### Finding the thickness of a hydrogen-capped film with (10-10) faces at which SnC (wurtzite) reaches a given minimum direct gap

Consider SnC (wurtzite). Calculations with PBEsol in GPAW are used to find the thickness of a hydrogen-capped film with (10-10) faces at which its minimum direct gap equals 1.620 eV, to within 0.040 eV. In this exercise the calculations can be carried out only at the settings 6.1, 9.2, 12.3 and 15.4 Å, so the answer must be chosen from among these values.

At 9.2 Å, the starting point, the result is 1.884 eV.

This is too high, and a single run does not tell us which way to go, so we make a second run at 6.1 Å. It gives 2.286 eV.

We went the wrong way, so we now calculate at 12.3 Å, on the opposite side, and get 1.640 eV.

This is within the tolerance of the target, so the search ends here.